The minimum direct gap of AlIn2N3 (I-4m2) was to be brought to 1.397 eV, within 0.005 eV, by choice of the strain along [001] under uniaxial stress. The runs used HSE06@PBE in GPAW 26.7.0. The structures used here came from an earlier relaxation with PBEsol. Only the settings 0, +1.2, +2.4 and +3.6 % were available for the runs.

At 0 %, the first run gave 1.493 eV. With the first run already at the end of the available settings and its result too high, only one side was left to search. The run at +2.4 % followed and gave 1.429 eV. A linear estimate from the last two runs put the target at about +3.6 %. The run was made at +3.6 %, the nearest available, and gave 1.396 eV. This was within the tolerance, and the search ended after three runs.